## Mean nearest-neighbour distance of Pb3Te2Se (P-3m1) as a function of thickness of a film with (10-10) faces

The aim is to find the thickness of a film with (10-10) faces at which the mean nearest-neighbour distance of Pb3Te2Se (P-3m1) equals 3.018 Å to within 0.006 Å. Calculations were performed with PBEsol in VASP. The computed settings are restricted to 3.9, 7.8, 11.6 and 15.5 Å.

The initial calculation at 3.9 Å yields 2.899 Å. An end setting was used first and its value is too low. Only one side is left to search, and 7.8 Å comes next, with 2.960 Å. The target has not yet been reached in this direction. A run further on, at 15.5 Å, gives 3.016 Å. This value lies within the tolerance of the target, and the search stops here.